The volume per atom of K2Li3GaO4 (P2_1/c) is to be brought to 12.334 Å³, within 0.030 Å³, by choosing the biaxial strain in the (001) plane. Each run is a PET-OMat-S+D3(BJ) calculation in UPET. The runs are restricted to -1.6, -0.8, 0, +0.8 and +1.6 %, and no other settings are available.

The first run, at -1.6 %, gives 11.932 Å³. So far the result is too low, and stretching a crystal usually gives it more volume. This points to 0 %, where we obtain 12.201 Å³. A straight line through the two latest results meets the target near +0.79 %, so the next run is at +0.8 %: 12.333 Å³. This falls within the tolerance, which ends the search.